This record asks which of 8 crystals of space group I4/mmm has an elastic constant C13 of 158.43 GPa, to within 6.00 GPa. The elastic constant C13 is calculated for one candidate at a time with SevenNet-l3i5 in SevenNet. Values of formation energy from earlier calculations are listed for every candidate below.

| candidate | formation energy (eV/atom) |
|---|---|
| Hf2TiN2O | -1.946 |
| K2Na2I2O | -1.331 |
| Cs2RbI3 | -1.637 |
| TiTa2Mo2C5 | -0.426 |
| Cs2RbF3 | -2.681 |
| Cs2RbCl3 | -1.988 |
| Cs2RbBr3 | -1.862 |
| Sr2AgO4 | -1.564 |

For crystals of space group I4/mmm, earlier results link a higher formation energy to a higher elastic constant C13 in most cases, so candidates were chosen with this in mind.

A first calculation for Cs2RbF3 returns 11.44 GPa. The value is below the target, so K2Na2I2O is chosen for its higher formation energy of -1.331 eV/atom. Its result is 12.77 GPa. As the result falls short of the target, the next candidate has a higher formation energy. TiTa2Mo2C5 (-0.426 eV/atom) yields 158.07 GPa. As this is close enough to the target of 158.43 GPa, no further crystals were examined.